The task is to find, among 10 crystals that contain oxygen, one with a mean nearest-neighbour distance of 1.56 Å ± 0.02 Å. Candidates are calculated one after another with PBEsol in VASP 6.6.1.

Known values of the mean atomic mass for the candidates are as follows.

```
candidate                 mean atomic mass (u)
MgZnCd2O4 (Amm2)                            47
ZrHf2TiO8 (Cm)                              52
VPO5 (Cc)                                   23
LiTa2CuO6 (R32)                             53
MoTe2O9 (P4/mmm)                            41
YIn2Cu3O6 (C2/m)                            50
LuYO3 (cubic perovskite)                    62
Ag2PdO2 (Immm)                              71
GaFe3O6 (R3)                                33
Si2GeO6 (C2/c)                              25
```

For crystals that contain oxygen, earlier results suggest that the mean atomic mass and the mean nearest-neighbour distance mostly rise together. Candidates with a higher mean atomic mass are therefore expected to have a larger mean nearest-neighbour distance.

Starting with LuYO3, the calculated mean nearest-neighbour distance is 2.25 Å.

The value is too high, so the search turns to a lower mean atomic mass: VPO5, at 23 u, gives 1.55 Å.

With this the search is complete. This crystal meets the target of 1.56 Å within the tolerance.